### Which of the crystals that contain cadmium has the wanted effective electron mass

The task is to pick from 14 crystals that contain cadmium the one whose effective electron mass is 0.045 mₑ, to within 0.010 mₑ. Each candidate in turn is calculated with LDA, using SIESTA. The structures were relaxed beforehand with r2SCAN. The band gap of every candidate is known from earlier calculations. The table lists them.

```
candidate,band gap (eV)
ZnCd4Te4Se (R3m),0.3
MgCdSi2As2P2 (C2),1.4
MgZnCd3Te5 (R3m),0.8
Cd2SeS (P3m1),0.5
CdGeO3 (R-3c),1.0
Sc4ZnCdO8 (F-43m),3.0
Cd6Te3SeS2 (Cm),0.3
Al4CdAs4Se (R3m),1.5
Mg3Cd3Te4S2 (Pm),0.7
Al4CdAs4Te (R3m),0.6
Al3GaCd2Se8 (C2),1.7
Cd4TeSeS2 (P1),0.4
MgZn2Cd2Te5 (R3m),0.7
Mg6CdO7 (I4/mmm),1.5
```

A guide for crystals that contain cadmium: when the band gap is larger, the effective electron mass is mostly larger. Earlier results show this.

MgZn2Cd2Te5 is tried first. Its effective electron mass is 0.072 mₑ. Since the value is too high, the next candidate has a smaller band gap. That is Al4CdAs4Te, with 0.6 eV. Its result is 0.089 mₑ. The result for Al4CdAs4Te went the wrong way. The band gap does not fully control the result. The search continues. We need to come down, so we choose Cd4TeSeS2, whose band gap is smaller, at 0.4 eV. This gives 0.060 mₑ. This lies above the target. We move to a smaller band gap and pick ZnCd4Te4Se (0.3 eV). It gives 0.041 mₑ. ZnCd4Te4Se meets the target with 0.041 mₑ, after four runs.